Calculations with PET-MAD-S 1.6 in UPET are used to find the pressure at which the mean nearest-neighbour distance of GeO2 (rutile) comes to 1.8718 Å, within 0.0009 Å. The choice of setting is confined to 0, 3, 6, 9 and 12 GPa, as runs cannot be performed anywhere else.

A first run was made at 9 GPa, giving 1.8634 Å. With the value so far being too low, the search is moved towards 6 GPa, because pressure usually brings the atoms closer together. This run gives 1.8679 Å. The linear estimate based on the last two runs is about 3.4 GPa. Since 3 GPa is the nearest available setting, it was chosen, giving 1.8723 Å. This agrees with the target of 1.8718 Å within the tolerance. The search is therefore completed, after three runs.